For 9 films with (110) faces that contain oxygen, the question is which one reaches an electron affinity of 4.3 eV within 0.1 eV. One candidate after another is calculated with PBE, using the unnamed plane-wave code. For each candidate, the mean nearest-neighbour distance is known from earlier calculations and is given here.

| candidate | crystal structure | film | mean nearest-neighbour distance (Å) |
|---|---|---|---|
| ZnO(110) | zinc blende | 4.9 Å | 1.91 |
| TiO2(110) | C2/m | 10.7 Å | 1.83 |
| LuVO4(110) | I4_1/amd | 5.0 Å | 1.80 |
| Cu2P2O7(110) | C2/m | 10.4 Å | 1.61 |
| Ga2Ag2S3O(110) | – | 8 Å, O at the surface | 2.17 |
| Na5La3Dy2O10(110) | – | 8 Å, Dy at the surface | 2.25 |
| HfVO4(110) | – | 7 Å, O at the surface | 1.88 |
| Ba2YNbO6(110) | Fm-3m | 6.0 Å | 2.12 |
| MgO(110) | rock salt | 7.5 Å | 2.05 |

Previous results show a trend within films with (110) faces that contain oxygen: a larger mean nearest-neighbour distance mostly goes with a smaller electron affinity. The search uses this to choose.

1. First in line is Ba2YNbO6(110). Its calculated electron affinity is 2.7 eV.
2. Too low a result leads to HfVO4(110), a candidate with a smaller mean nearest-neighbour distance (1.88 Å). The calculation gives 4.7 eV.
3. The last two results, on a straight line, point to a mean nearest-neighbour distance near 1.93 Å. Among the candidates not yet calculated, ZnO(110) (1.91 Å) lies nearest and gives 4.3 eV.

That crystal meets the target of 4.3 eV, and the search stops here.